### Finding the isotropic strain that gave KMgF3 (cubic perovskite) a set band gap

Goal: a band gap of 6.86 eV (within 0.03 eV) for KMgF3 (cubic perovskite), to be reached by adjusting the isotropic strain. All runs used PBEsol in the unnamed plane-wave code. The runs were limited to 0, +0.6, +1.2, +1.8, +2.4 and +3 %. No other settings were possible.

First run at 0 %: 7.12 eV.

The first run had used a setting at one end of the range, and its result was too high. Only settings on one side were left, so +0.6 % came next. It gave 6.99 eV.

A straight line through the last two runs reached the target at about +1.20 %. The nearest available setting was +1.2 %, which gave 6.86 eV.

That met the target within the tolerance. The search was closed after three runs.